In this exercise, the minimum direct gap of 10 crystals of four elements is calculated one at a time with MS2 in GPAW 26.7.0 until one comes within 0.20 eV of 1.51 eV. The crystal structures were relaxed beforehand with r2SCAN, a different method from the one used for these values.

The mean atomic mass of each candidate is already known and is listed below:

| candidate | structure | mean atomic mass (u) |
|---|---|---|
| AlCdAsSe | R3m | 73 |
| Mg4TeSeS2 | Cm | 46 |
| Zn5Hg3SeS7 | P3m1 | 77 |
| Si2GeSnO8 | C2 | 31 |
| NaLiMg2F6 | Amm2 | 19 |
| ScCdS2Cl | P2/m | 51 |
| CsRb2ScF6 | I4/m | 46 |
| Al2InBP4 | P3m1 | 38 |
| Sc2SiGeO7 | Cm | 28 |
| TiSi2GeO8 | Imm2 | 25 |

Earlier results for crystals of four elements show that those with a higher mean atomic mass mostly have a smaller minimum direct gap, and this guides the choice.

First, CsRb2ScF6 is calculated, giving 6.82 eV. Since the result is too high, we pick a crystal with a higher mean atomic mass, namely Zn5Hg3SeS7 (77 u), and get 0.56 eV. Next, a linear estimate from the last two results gives a mean atomic mass of about 72 u, so AlCdAsSe (73 u) is calculated. It gives 1.57 eV. Here the search ends, since this is the crystal we wanted.